For RuSi (CsCl type), the strain along [110] under uniaxial stress is sought at which the transverse strain comes to 0.3 %, with a tolerance of 0.1 %. Each run is a PBEsol calculation in the unnamed code. Calculations are available only at -1.5, -0.75, +0.75 and +1.5 %.

At +0.75 %, the starting point, the value is −0.3 %.

So far the value is too low. It is known that a crystal that is stretched in one direction usually shrinks across it. The next run accordingly used −1.5 % and obtained 0.6 %.

From a linear estimate through the last two points, the target lies at about −0.75 %. The next run therefore uses −0.75 % and gives 0.3 %.

The result is close enough to 0.3 % to lie within the tolerance, so the search stops here.